## Mg2Ge (antifluorite): setting the ionisation energy by changing the thickness of a film with (111) faces

This search looks for the thickness of a film with (111) faces at which the ionisation energy of Mg2Ge (antifluorite) comes to 3.44 eV, within 0.02 eV. Each run uses LDA in CP2K. Before these calculations, the structures had been relaxed with r2SCAN. Only the values 3.7, 7.4, 11 and 14.7 Å can be sampled in the calculations.

A first run at 3.7 Å yields 3.68 eV. Run one used the outermost setting, and the value came out too high. The remaining settings are all on one side. The search moved to 7.4 Å. This run gave 3.45 eV. The result is within the tolerance, so the search stops. In total we made two runs.